Using LDA in the unnamed code, runs at several settings of pressure are made until the density of YbWSnO6 (P4mm) lies within 0.020 g/cm³ of 8.311 g/cm³. Only the following settings are available: 0, 3, 6 and 9 GPa.

To begin, 0 GPa is tried, giving 8.076 g/cm³.
The value so far is too low. Since pressure raises the density, the next setting is 3 GPa, which gives 8.196 g/cm³.
A straight line through the last two runs reaches the target at about 5.9 GPa. The nearest available setting is 6 GPa, which gives 8.308 g/cm³.
That result is close enough to the target of 8.311 g/cm³, and the search stops after three runs.